Finding a crystal with a wanted density among crystals that contain selenium

Using PBE in VASP 6.6.1, I calculated the density for one candidate at a time, to find which of 9 crystals that contain selenium reaches 5.13 g/cm³ within 0.10 g/cm³. Below is the mean atomic mass of every candidate, which did not need to be calculated:

| candidate | mean atomic mass (u) |
|---|---|
| VGaCu4Se8 (C2) | 71.90 |
| Zn3Pb5SeS7 (P3m1) | 95.97 |
| InAuSe (Cmme) | 130.25 |
| Mg2TeSe (P-6m2) | 63.80 |
| GaIn3Se6 (R3) | 88.80 |
| Mg4Te3Se (P3m1) | 69.87 |
| Mg6Se5S (Cm) | 47.73 |
| Na3SbSe2S2 (Fmm2) | 51.60 |
| Hg5TeSe2S2 (R3m) | 135.26 |

In earlier results for crystals that contain selenium, the mean atomic masses and densities mostly rise together, a higher mean atomic mass going with a higher density. I used this when choosing among the candidates.

The first calculation, for Mg6Se5S, gave 3.02 g/cm³. Since this falls short of the target, I turned to a crystal with a higher mean atomic mass, namely GaIn3Se6 (88.80 u), and obtained 5.76 g/cm³. From a linear estimate through the last two results, a mean atomic mass of about 79.36 u would be needed. The nearest candidate left was VGaCu4Se8, at 71.90 u, giving 5.18 g/cm³. That result identifies the crystal I was looking for, and no further candidates were examined.